Selecting from crystals of three elements by product of resistivity and mean free path

Among 15 crystals of three elements, we look for a product of resistivity and mean free path of 12.468 ×10⁻¹⁶ Ω m², allowing 0.300 ×10⁻¹⁶ Ω m². Candidates are calculated one after another with PBE in VASP 6.6.1.

From earlier calculations, the candidates have the following values of volume per atom.

```json
[
  {"candidate": "PtRhIr2 (P4mm)", "volume per atom (Å³)": 14.661},
  {"candidate": "NiCu3Ru (I4mm)", "volume per atom (Å³)": 12.184},
  {"candidate": "Ta2AlCu (Pmmm)", "volume per atom (Å³)": 15.991},
  {"candidate": "Al2Cu2Ag (R3m)", "volume per atom (Å³)": 14.704},
  {"candidate": "ZrTiC (R3m)", "volume per atom (Å³)": 15.213},
  {"candidate": "FeCoNi2 (Cmmm)", "volume per atom (Å³)": 11.101},
  {"candidate": "TaNb2C3 (Immm)", "volume per atom (Å³)": 11.372},
  {"candidate": "CoAgW2 (Pmmm)", "volume per atom (Å³)": 14.930},
  {"candidate": "Al2CuAg (Heusler)", "volume per atom (Å³)": 15.213},
  {"candidate": "MnFe2Ni (P4mm)", "volume per atom (Å³)": 10.818},
  {"candidate": "NiCuRu (P3m1)", "volume per atom (Å³)": 12.437},
  {"candidate": "SrRh2P2 (I4/mmm)", "volume per atom (Å³)": 18.658},
  {"candidate": "HfVB4 (Immm)", "volume per atom (Å³)": 8.995},
  {"candidate": "Mn3AlC (Pm-3m)", "volume per atom (Å³)": 10.974},
  {"candidate": "InAg2Au (P3m1)", "volume per atom (Å³)": 19.444}
]
```

Among crystals of three elements, a larger volume per atom has mostly gone with a larger product of resistivity and mean free path in earlier results. We use this to pick candidates. The first candidate is Al2Cu2Ag, with a product of resistivity and mean free path of 9.929 ×10⁻¹⁶ Ω m². The value is too low, and Ta2AlCu, having a larger volume per atom of 15.991 Å³, is therefore examined. It gives 12.182 ×10⁻¹⁶ Ω m². With this result the crystal meets the target of 12.468 ×10⁻¹⁶ Ω m², and we stop after two runs.